Finding the biaxial strain in the (11-20) plane at which NbTe (NiAs type) reaches a set density

Which biaxial strain in the (11-20) plane brings the density of NbTe (NiAs type) to 7.945 g/cm³, within 0.010 g/cm³? Calculations with PBEsol, done in VASP, settle this. The choice of setting is limited to -1, 0, +1 and +2 %.

At 0 %, the first run gives 8.058 g/cm³. The value so far is too high. Since stretching a crystal usually lowers its density, the next setting is +2 %. It gives 7.943 g/cm³.

The target 7.945 g/cm³ is met within the tolerance. The search ends here. Interpolation between the runs puts exactly 7.945 g/cm³ at about +1.97 %.